# Crystals of space group C2/m that contain boron screened by bulk modulus

Among 13 crystals of space group C2/m that contain boron, a crystal with a bulk modulus of 259.2 GPa, within 2.0 GPa, was sought. Candidates were calculated one after another with PET-OMat-S in UPET.

Earlier calculations had already given the formation energy of every candidate. These values were as follows.

\begin{tabular}{lr}
\hline
candidate & formation energy (eV/atom) \\
\hline
MnCuB8 & 0.15 \\
CoNi2B3 & -0.27 \\
CrNiB8 & -0.04 \\
CrFeB8 & -0.21 \\
FeNiB8 & 0.05 \\
MnCrB8 & -0.27 \\
VCrB2 & -0.69 \\
FeMoB8 & -0.11 \\
FeWB8 & -0.09 \\
CrWB8 & -0.16 \\
Ni2BC & 0.17 \\
MnFeB8 & -0.20 \\
CrCoB8 & -0.14 \\
\hline
\end{tabular}

For crystals of space group C2/m that contain boron, earlier results showed that the bulk modulus was mostly lower where the formation energy was higher. The search made use of this. First, CrFeB8 was calculated, giving 267.7 GPa. The value lay above the target. FeMoB8, with a higher formation energy of -0.11 eV/atom, was calculated next and gave 258.1 GPa. This was the crystal that had been looked for, and the search ended.